We search 10 crystals of space group Pmm2 that contain selenium for a mean nearest-neighbour distance of 2.681 Å, within 0.010 Å, calculating one candidate after another with PET-MAD-S 1.6 in UPET 0.3.1. This table gives the known mean atomic mass for every candidate.

| candidate | mean atomic mass (u) |
|---|---|
| InCuSeS | 72 |
| Be2Cd4Te5Se | 99 |
| GaCuSeS | 61 |
| AlCuSeS | 50 |
| TlCuSeS | 95 |
| Ba2HfTiSe6 | 97 |
| MgHgTeSe | 108 |
| Zn4TeSe3 | 78 |
| Mg3CdTeSeS2 | 57 |
| TiZnSeC | 51 |

For crystals of space group Pmm2 that contain selenium, earlier results point to a pattern: when the mean atomic mass is higher, the mean nearest-neighbour distance is mostly larger as well. We choose candidates with that in mind.

For Mg3CdTeSeS2, the first candidate, the mean nearest-neighbour distance is 2.538 Å. The result falls short, so we pick Zn4TeSe3, whose mean atomic mass is higher at 78 u. We get 2.480 Å. The result for Zn4TeSe3 moved away from the target, against the rule of thumb, so mean atomic mass is not all that counts. We continue. Since that is too low, we choose Be2Cd4Te5Se, with a higher mean atomic mass of 99 u, and obtain 2.622 Å. The linear estimate from the last two results is a mean atomic mass of about 108 u. Of those left, MgHgTeSe is nearest at 108 u: 2.678 Å. So this crystal is the one we were looking for.